Problem: which of 11 films with (11-20) faces has a surface energy of 1.051 J/m² within 0.050 J/m²? The surface energy is calculated one candidate at a time with SevenNet-l3i5+D3(BJ) in SevenNet.

Values of mean nearest-neighbour distance for the candidates, from earlier calculations:

```
candidate          crystal structure    film  mean nearest-neighbour distance (Å)
YAlO3(11-20)                    R-3c   5.3 Å                               1.9212
ZnGeN2(11-20)                    R3m   4.8 Å                               1.8394
In3SbAs2(11-20)                 P3m1   8.8 Å                               2.6893
BeCdHgTe3(11-20)                P3m1   4.5 Å                               2.5766
Sc2O3(11-20)                     R3m  10.2 Å                               2.0081
GaInS3(11-20)                    R3c   9.5 Å                               2.3261
ZnCdTe2(11-20)                   R3m   4.4 Å                               2.6418
LuScNi2Sb2(11-20)                R3m   6.5 Å                               2.6035
MgGeN2(11-20)                   P3m1   8.0 Å                               1.8715
AlInCdO4(11-20)                  R3m   6.7 Å                               1.9747
AlGa2N3(11-20)                  P3m1   9.5 Å                               1.8841
```

Rule from earlier results, limited to films with (11-20) faces: a larger mean nearest-neighbour distance mostly goes with a lower surface energy. This rule guides the choice.

Starting with GaInS3(11-20), the calculated surface energy is 0.509 J/m². The result falls short of the target. The next candidate has a smaller mean nearest-neighbour distance: Sc2O3(11-20) (2.0081 Å), giving 1.019 J/m². This crystal is the one sought, and the search ends after two runs.